The task is to find the share of Si replaced by Ge that brings the mean nearest-neighbour distance of Si (diamond) to 2.460 Å, within 0.005 Å. Each run uses PBEsol in GPAW. Only the settings 0, 12.5, 50, 87.5 and 100 % are available for this search.

Starting at 87.5 %, the calculation gives 2.434 Å. The value is too low, and a single run gives no direction, so the next run uses 12.5 %. It yields 2.364 Å. The step went the wrong way, so the run at 100 %, on the other side, follows and gives 2.463 Å. With this result inside the tolerance, the search concludes after three runs. Interpolation between the runs places exactly 2.460 Å at about 98.7 %.